Which of 12 crystals that contain magnesium has a minimum direct gap of 2.61 eV, within 0.09 eV? The minimum direct gap is calculated with PW91 in FLEUR, one candidate at a time. The crystal structures were relaxed beforehand with PBEsol. Each candidate's mean atomic mass is already available. The table shows it:

| candidate | structure | mean atomic mass (u) |
|---|---|---|
| NaMgHBr2 | Pmmm | 42 |
| Mg2Hg3Te5 | Imm2 | 129 |
| Mg3ZnO4 | R-3m | 25 |
| MgSe | zinc blende | 52 |
| Mg2GeSnO6 | R3 | 34 |
| MgZnO2 | P3m1 | 30 |
| BaMg2Sb2 | P-3m1 | 86 |
| Mg3ZnO4 | Pm-3m | 25 |
| Mg3CdO4 | Pm-3m | 31 |
| Mg3ZnO4 | Cmmm | 25 |
| MgAg6Cl8 | Fm-3m | 64 |
| Mg2ZnCdTe4 | Pm | 92 |

Among crystals that contain magnesium, those with a higher mean atomic mass mostly have a smaller minimum direct gap. We use this trend to choose the next candidate. For the first candidate, Mg2GeSnO6, the minimum direct gap is 3.40 eV. Above target. We move to a higher mean atomic mass and calculate MgSe, at 52 u. This gives 2.65 eV. This crystal is the one we were looking for. The search ends after two runs.